### On the dependence of the minimum optical phonon frequency of Si (diamond) on biaxial strain in the (111) plane

The question taken up next concerns Si (diamond): which biaxial strain in the (111) plane gives it a minimum optical phonon frequency of 502 cm⁻¹, to within 2 cm⁻¹? It is settled by calculations with LDA in ABINIT. Calculations are available at -2.4, -1.2, +1.2 and +2.4 % and at no other settings.

The search opens with a run at +2.4 %, which gives 490 cm⁻¹.

The first run was placed at one end of the range of settings, and its result came out too low. Only settings on one side are left to try, so the search moves to +1.2 %, which gives 502 cm⁻¹. Here the result agrees with the target of 502 cm⁻¹ to within the tolerance, and the search closes after two runs.